The question was at which pressure the maximum zone-centre phonon frequency without LO shift of InAsO4 (Cmmm) reached 729.0 cm⁻¹, within 3.0 cm⁻¹. It was answered with PET-OMat-S calculations in UPET. Runs were available for 0, 2.5, 5 and 10 GPa, and only for these.

The run at 2.5 GPa came first and yielded 747.0 cm⁻¹.

The value was above the target. With one run only the direction was unknown, so 0 GPa was tried next, giving 728.7 cm⁻¹. The search ended here, since the result was within the tolerance.